### Crystals that contain bismuth: which one has the wanted band gap

The question is which of 11 crystals that contain bismuth has a band gap of 0.45 eV, within 0.09 eV. The band gap is calculated with PBEsol in FLEUR, one candidate at a time. Before these calculations, all structures had been relaxed with LDA. The table below gives the known mean atomic mass of every candidate.

| candidate | mean atomic mass (u) |
|---|---|
| Tl2BiSb (P-4m2) | 184.88 |
| BiSeCl (Pnma) | 107.80 |
| LaSc2BiO6 (P-3m1) | 53.38 |
| Ba6Na2BiSbO12 (R-3) | 63.30 |
| SnPbBi2 (R3m) | 185.97 |
| InBi2N3 (P-3m1) | 95.80 |
| Bi2SeO2 (I4/mmm) | 105.79 |
| GaBi (CsCl type) | 139.35 |
| Ba3NaBiO6 (R-3c) | 67.27 |
| Ta2Nb2Bi3As (C2) | 156.20 |
| Li2Bi2Se3S (Imm2) | 87.60 |

For crystals that contain bismuth, earlier data link mean atomic mass and band gap in opposite directions. A higher mean atomic mass mostly comes with a smaller band gap. The search follows this link.

The first crystal tried is InBi2N3, with a band gap of 0.00 eV. The result is below the target. The next candidate should have a lower mean atomic mass. That is Ba3NaBiO6, at 67.27 u, which gives 2.16 eV. The linear estimate for the mean atomic mass is about 89.86 u. Of the remaining crystals, Li2Bi2Se3S is closest, at 87.60 u. The value is 0.46 eV. The result is within the tolerance of the target. This crystal is the answer, found after three runs.